Calculations with PBEsol in Quantum ESPRESSO are used to find which of 14 crystals that contain niobium has an electronic permittivity of 5.97 to within 0.20, treating one candidate at a time.

The minimum direct gap of each candidate is known from earlier calculations and is listed below.

| candidate | structure | minimum direct gap (eV) |
|---|---|---|
| NbAg3Se4 | P-43m | 1.77 |
| SrNb2O6 | P4/mmm | 2.10 |
| NbTlF8 | Amm2 | 2.14 |
| NaNbO3 | P4mm | 2.59 |
| RbNbO3 | Amm2 | 2.97 |
| Ba2ScNbO6 | Fm-3m | 2.74 |
| LiNbO2 | P6_3/mmc | 1.67 |
| LiNbF6 | R-3 | 5.44 |
| CsNbO3 | P4mm | 2.62 |
| LiNbO3 | R-3 | 3.98 |
| ScNbF8 | Amm2 | 4.23 |
| Na3NbS4 | P-43m | 3.03 |
| KNbO3 | cubic perovskite | 2.18 |
| NbInO4 | P2/c | 3.41 |

Earlier results show a trend for crystals that contain niobium: those with a larger minimum direct gap mostly have a lower electronic permittivity. Candidates are chosen with this in mind.

Beginning with NbTlF8, the calculation yields an electronic permittivity of 3.06. As the value is too low, a candidate with a smaller minimum direct gap is selected, namely LiNbO2, with 1.67 eV. Its result is 8.54. On a linear estimate from the last two results, the target corresponds to a minimum direct gap of about 1.89 eV. The nearest remaining candidate is NbAg3Se4, with 1.77 eV. It gives 6.10. The result matches the target of 5.97 within the tolerance, so this crystal is the one sought, found after three runs.